Runs with SevenNet-l3i5 in SevenNet 0.13.0 are used to find the pressure at which BaZrPb2Se7 (Imma) has a volume per atom of 28.525 Å³, to within 0.200 Å³. Calculations are available only at the following settings: 0, 1.5, 3 and 4.5 GPa.

The search begins at 0 GPa, which gives 32.006 Å³. It is known that pressure lowers the volume per atom. With the current value too high, the next run therefore uses 1.5 GPa and returns 30.671 Å³. A linear estimate based on the last two runs gives about 3.9 GPa. Taking the nearest available setting, 4.5 GPa, the result is 28.659 Å³. That is close enough to 28.525 Å³, and no further runs are made. In total three runs were needed.

For reference, the runs described above are tabulated here in the order in which they were performed.

| pressure (GPa) | volume per atom (Å³) |
|---|---|
| 0 | 32.006 |
| 1.5 | 30.671 |
| 4.5 | 28.659 |